**Biaxial strain in the (100) plane as a handle on the in-plane stress of Pt7IrSi8 (Pm)**

What we want is the biaxial strain in the (100) plane at which Pt7IrSi8 (Pm) has an in-plane stress of -4.80 GPa, give or take 1.00 GPa. To find it, we run MACE-MPA-0 calculations in MACE. Our options for the calculation are -3, -1.5, +1.5 and +3 %. Any answer has to be one of these.

We start at +3 % and get 8.85 GPa.

Here is the reasoning. The value is too high, and more stretching needs more tensile stress. Following that, we pick +1.5 % and get 4.78 GPa.

A linear estimate from the last two runs points to about -2.0 %. Taking the nearest available setting, -1.5 %, we get -5.32 GPa.

Here the result is inside the tolerance, and the search is done after three runs.